How the biaxial strain in the (010) plane sets the strain normal to the plane of WMo3S8 (Imm2)

To find the biaxial strain in the (010) plane for which the strain normal to the plane of WMo3S8 (Imm2) equals -0.21 % within 0.04 %, we run a series of PET-OMat-S+D3(BJ) calculations in UPET. The calculations are limited to a fixed set of settings, namely -1, -0.5, +0.5 and +1 %.

The first run, at -0.5 %, gives 0.18 %. So far the value is too high. Since a crystal that is stretched in a plane usually gets thinner across it, the next run moves to the side that this points to, with +1 %, and gives -0.40 %.

A linear estimate from the last two results puts the target near +0.51 %. We therefore run at +0.5 %, the closest available setting, and obtain -0.20 %. Since this lies within the tolerance, no further runs are needed.